What share of Au replaced by Ga gives Au (fcc) the lattice parameter a we are after

Calculations with PBE, run in VASP, are used to find the share of Au replaced by Ga that brings the lattice parameter a of Au (fcc) to 4.1507 Å, allowing 0.0004 Å either way. Only certain settings are open to the calculations here, namely 0, 3.7, 6.25 and 12.5 %.

The opening run is made at 0 % and returns 4.1565 Å. The search began at an extreme setting, and the result came out too high. That leaves settings on one side only. Trying 3.7 % next gives 4.1542 Å. Since the last step helped but did not reach the target, the following run is further along, at 6.25 %, with a result of 4.1507 Å. Close enough to the target of 4.1507 Å, that result ends the search.